# Screening crystals that contain phosphorus by Young's modulus

I looked for a crystal among 11 crystals that contain phosphorus with a Young's modulus of 284 GPa within 6 GPa, calculating one candidate at a time with PET-MAD-S 1.6 in UPET 0.3.1.

The volume per atom for each candidate, from earlier calculations:

| candidate | structure | volume per atom (Å³) |
|---|---|---|
| RbTi2PC | P4mm | 23.136 |
| Al3Ga3P2N4 | Cm | 13.473 |
| Al2Ga4Sb2PN3 | Pm | 18.611 |
| AlGa4As2P3 | R3m | 21.297 |
| Ga2In2SbP3 | R3m | 24.928 |
| Ca3PF3 | Pm-3m | 21.001 |
| GaAlP2 | R3m | 20.388 |
| TiWPC | R3m | 12.688 |
| Zn3Sn2PbAs5P | I2_12_12_1 | 25.292 |
| Rb4PBr | P-6m2 | 37.658 |
| Zn2Sn2AsP3 | C2 | 23.293 |

Earlier results for crystals that contain phosphorus show that those with a larger volume per atom mostly have a lower Young's modulus. I used this to choose the candidates. The first candidate is Ca3PF3, with a Young's modulus of 86 GPa. Below the target. Al3Ga3P2N4 has a smaller volume per atom, 13.473 Å³, and gives 196 GPa. The value is too low, so a smaller volume per atom is needed. TiWPC, at 12.688 Å³, gives 284 GPa. This crystal is the one being sought, so the search ends after three runs.